Using AM05 in SIESTA, candidates from 11 crystals of space group I-4m2 are calculated one after the other until one has a volume per atom within 0.500 Å³ of 21.350 Å³. The mean atomic mass of each candidate is already known and is listed below.

| candidate | mean atomic mass (u) |
|---|---|
| Si2Ge | 43 |
| GaSi | 49 |
| SnAs2Te2S2 | 84 |
| Sc2InN3 | 41 |
| B3Sb2As | 58 |
| Si5Ge | 36 |
| Al2InN3 | 35 |
| In3Sb2As | 110 |
| Cd5TeS4 | 82 |
| Ga3Sb2As | 88 |
| Al3Sb2As | 67 |

Previous data on crystals of space group I-4m2 link a higher mean atomic mass to a larger volume per atom in most cases, and that steers which candidate comes next. For Al3Sb2As, the first candidate, the calculated volume per atom is 27.391 Å³. Above target, so the next pick is Si2Ge, whose mean atomic mass, 43 u, is lower. Result: 21.227 Å³. Close enough to 21.350 Å³. This crystal is the one, found after two runs.